To find the biaxial strain in the (10-10) plane at which the mean nearest-neighbour distance of SiC (P6_3mc) is 1.8946 Å, within 0.0004 Å, I ran a series of calculations with PBE+D3(BJ) in SIESTA. The settings open to us are -0.5, 0, +0.5 and +1 %, and no other values can be run.

My starting point was +0.5 %, and the result there was 1.8934 Å.

The value so far was too low, and since stretching a crystal usually moves its atoms apart, the next setting had to lie on the side that corrects this. I chose +1 %, which gave 1.8954 Å. The search ended without a match. The target of 1.8946 Å lies between the results for the neighbouring settings +0.5 % and +1 %, but neither comes within the tolerance. +1 % is the closer one, giving 1.8954 Å. Interpolating linearly between the two, the target would be reached at about +0.80 %.